**A target surface energy among films that contain magnesium**

We seek a crystal among 11 films that contain magnesium with a surface energy of 0.86 J/m², within 0.04 J/m². The surface energy is computed for one candidate at a time. The calculations use PBEsol in the unnamed plane-wave code.

From earlier calculations we have the following mean nearest-neighbour distances.

\begin{tabular}{lrrr}
\hline
candidate & crystal structure & film & mean nearest-neighbour distance (Å) \\
\hline
SrMg2As2(11-20) & P-3m1 & 8.8 Å & 2.715 \\
Mg2Zn3S5(11-20) & R3m & 7.7 Å & 2.302 \\
MgCu4P2(001) & P4\_2/mnm & 9.3 Å & 2.309 \\
Mg2ZnSe2S(100) & Cmc2\_1 & 6.2 Å & 2.430 \\
MgTe(11-20) & NiAs type & 8.4 Å & 2.860 \\
MgNi2P(100) & Pnma & 12.8 Å & 2.305 \\
MgZn2N2(11-20) & P-3m1 & 6.6 Å & 1.886 \\
MgTa2O6(010) & Pmn2\_1 & 11.0 Å & 1.897 \\
MgSn2Pb2Se5(100) & Imm2 & 8.3 Å & 2.721 \\
Mg2InCuS4(100) & I-42m & 5.6 Å & 2.378 \\
CaMg2Sb2(10-11) & P-3m1 & 17.7 Å & 2.874 \\
\hline
\end{tabular}

The choice rests on earlier results for films that contain magnesium. There, a larger mean nearest-neighbour distance mostly comes with a lower surface energy. We start with MgSn2Pb2Se5(100). The result is 0.35 J/m². The result lies below the target. So we move to a smaller mean nearest-neighbour distance. MgNi2P(100), with 2.305 Å, gives 1.64 J/m². Too high. The next candidate needs a larger mean nearest-neighbour distance. We take SrMg2As2(11-20), at 2.715 Å. The result is 0.84 J/m². This matches the target of 0.86 J/m². The crystal sought is found after three runs.